**A search among crystals of space group Imm2 that contain arsenic for a given density of states near the Fermi level**

This search looks among 11 crystals of space group Imm2 that contain arsenic for one with a density of states near the Fermi level of 0.44 states/eV per atom, within 0.02 states/eV per atom. Candidates are calculated one by one with r2SCAN in VASP 6.6.1.

For each candidate, the known mean atomic mass is shown in the table.

| candidate | mean atomic mass (u) |
|---|---|
| BiAs3Te4Se2 | 110 |
| CsLaAs | 116 |
| Al2In2Sb3As | 90 |
| Ga2In3AsN4 | 61 |
| AlIn2As2N | 70 |
| Ga5As4N | 66 |
| RbLaAs | 100 |
| B5As2N3 | 25 |
| GaIn2Sb2As | 103 |
| KLaAs | 84 |
| GaSb2AsP2 | 75 |

For crystals of space group Imm2 that contain arsenic, earlier results link the mean atomic mass and the density of states near the Fermi level. A higher mean atomic mass mostly means a higher density of states near the Fermi level. The choice of candidates follows this rule. Ga2In3AsN4 is the first candidate. It gives 0.12 states/eV per atom. This is under the target. Next is Al2In2Sb3As, with a higher mean atomic mass of 90 u. The result is 0.44 states/eV per atom. This is the crystal we were looking for. No more candidates are needed.